Calculations with PET-MAD-S 1.6+D3(BJ) in UPET were performed for one candidate at a time, to identify which of 13 crystals that contain fluorine has a shear modulus of 34 GPa within 2 GPa.

The candidates and their formation energies, as obtained in earlier calculations, are as follows.

```
candidate   structure  formation energy (eV/atom)
MoSiN2F4         Amm2                      -2.055
BaPbF4         P4/nmm                      -3.391
CsRbSnF6         P3m1                      -3.052
Sr2CaF6         P-3m1                      -4.300
Rb4SrSe2F2     P4/mmm                      -1.810
NaLi2F3          Immm                      -3.117
RbYF4            R-3m                      -4.036
HgH4C3NF2         P-1                      -0.504
LiBiF4           R-3m                      -2.676
ScAl2F9        P4/mmm                      -3.937
MgZnF4         I4_1md                      -3.249
ScNbF8           Amm2                      -3.649
BiSbN2F2         C2/c                      -0.855
```

The choice of candidates relied on earlier results for crystals that contain fluorine, in which the shear modulus is mostly lower where the formation energy is higher. Starting with LiBiF4, the shear modulus comes out as 20 GPa. This is below the target, so a crystal with a lower formation energy was chosen next: ScNbF8, whose formation energy is -3.649 eV/atom. It gives 34 GPa. This crystal is the one sought, and the search ends after two runs.